Which of the crystals of space group P-3m1 meets a target Grüneisen parameter

Here we search 14 crystals of space group P-3m1 for a Grüneisen parameter of 1.286, to within 0.040. Each candidate is calculated in turn with PET-OMAD-S, using UPET 0.3.1. For every candidate, earlier calculations provide the bulk modulus, listed below.

\begin{tabular}{lr}
\hline
candidate & bulk modulus (GPa) \\
\hline
TiTaN2 & 285.18 \\
ZrTi2Os3 & 222.83 \\
Sr2CaBi2 & 29.08 \\
MgPb2S3 & 60.07 \\
Mg3Bi2 & 38.77 \\
LuMg3Sc2 & 46.54 \\
Hf2TaC2N & 262.72 \\
ZrTaN2 & 267.12 \\
Hf2TiN3 & 246.85 \\
Sc3Au2Pt & 119.62 \\
BaCd2Sb2 & 39.80 \\
Y3Cu2Au & 78.85 \\
HfTaN2 & 280.73 \\
Be2AlRh3 & 198.02 \\
\hline
\end{tabular}

Previous results for crystals of space group P-3m1 point to a simple pattern. Where the bulk modulus is higher, the Grüneisen parameter is mostly larger as well, and the search follows that.

Candidate one is ZrTi2Os3, and it gives 1.748. The result is above the target. Moving to a lower bulk modulus, we try Sc3Au2Pt (119.62 GPa), which gives 2.414. The value for Sc3Au2Pt drifted away from the target despite its bulk modulus. So bulk modulus is not all that matters, and the search carries on. With the result too high, Sr2CaBi2 is taken next, as its bulk modulus of 29.08 GPa is lower. It gives 1.149. A straight line through the last two results puts the target at a bulk modulus of about 38.89 GPa. Of the crystals left, Mg3Bi2 comes nearest, at 38.77 GPa, and gives 1.298. This crystal meets the target, so the search is done.